The task is to find, among 10 crystals of space group P-4m2, one whose c-axis phonon-limited resistivity at 300 K is 37.11 μΩ cm to within 5.00 μΩ cm. Each candidate is calculated separately with PBEsol in the unnamed code.

For each candidate the Drude plasma energy is already known from earlier calculations:

```
candidate,Drude plasma energy (eV)
TiTaC2,4.707
Zr2GaSb3,3.812
Zr2AlSb3,3.661
Zr2CuSb3,3.508
In2Au2SnSb,6.011
ZrTaC2,4.590
In2Ni2SnSb,4.839
Zr2PdSb3,3.750
TaNbC2,5.650
In2Cu2SnSb,6.567
```

Earlier results for crystals of space group P-4m2 show that those with a higher Drude plasma energy mostly have a lower c-axis phonon-limited resistivity at 300 K. This guides the choice.

The first candidate is TiTaC2, with a c-axis phonon-limited resistivity at 300 K of 15.18 μΩ cm. Since the value is too low, we choose Zr2GaSb3, whose Drude plasma energy is lower, at 3.812 eV. Its result is 121.38 μΩ cm. From a straight line through the two latest results, we expect the target near a Drude plasma energy of 4.522 eV. The nearest remaining candidate is ZrTaC2, with 4.590 eV, which gives 18.40 μΩ cm. To summarize the outcome: the wanted crystal should have a Drude plasma energy between 3.812 eV and 4.590 eV, judging by the results and by the rule used throughout. None of the untried candidates lies there, so the search stops without a match. For reference, the closest value is 18.40 μΩ cm, found for ZrTaC2.